Among 12 crystals of four elements, one with an effective hole mass of 1.73 mₑ, within 0.09 mₑ, was sought. Each candidate was calculated in turn with PBEsol in VASP.

Earlier calculations had already given the band gap of every candidate. These values are listed below.

```json
[
  {"candidate": "BaZr2PbO6 (Pm)", "band gap (eV)": 3.317},
  {"candidate": "Al2Ga2InP5 (R3m)", "band gap (eV)": 1.142},
  {"candidate": "SrLi3GaTe4 (P-43m)", "band gap (eV)": 0.813},
  {"candidate": "CdGe2SnO7 (C2)", "band gap (eV)": 1.832},
  {"candidate": "Ga2InB2N5 (I-4m2)", "band gap (eV)": 1.634},
  {"candidate": "CsYHgSe3 (Cmcm)", "band gap (eV)": 1.361},
  {"candidate": "Al2Ga2As3P (P-4m2)", "band gap (eV)": 1.113},
  {"candidate": "Na2In2SeS3 (Cm)", "band gap (eV)": 1.395},
  {"candidate": "Cs2LiInCl4 (P4mm)", "band gap (eV)": 2.903},
  {"candidate": "Cs2Ge2I3Br3 (Cm)", "band gap (eV)": 0.466},
  {"candidate": "ZnAl2SiAs4 (I-42m)", "band gap (eV)": 1.196},
  {"candidate": "NaAl2AgSe4 (I-4)", "band gap (eV)": 1.641}
]
```

Earlier results for crystals of four elements showed that those with a larger band gap mostly had a larger effective hole mass. This guided the choice of candidates.

The first candidate was CsYHgSe3, with an effective hole mass of 0.40 mₑ.

Since the value fell short of the target, Cs2LiInCl4, with its larger band gap of 2.903 eV, was taken next, giving 2.88 mₑ.

Since the value exceeded the target, CdGe2SnO7, with its smaller band gap of 1.832 eV, was taken next, giving 2.44 mₑ.

Being too high, the result pointed to a smaller band gap. Na2In2SeS3 (1.395 eV) was calculated next and gave 0.75 mₑ.

By a straight line through the last two points, the target lay at a band gap of about 1.648 eV. Among the remaining candidates NaAl2AgSe4 was nearest (1.641 eV) and gave 1.42 mₑ.

Across five runs, the best result was 1.42 mₑ, obtained for NaAl2AgSe4. The results and the rule guiding the search indicated that the wanted crystal should have a band gap between 1.641 eV and 1.832 eV. Since no untried candidate lay in that range, the search was ended there.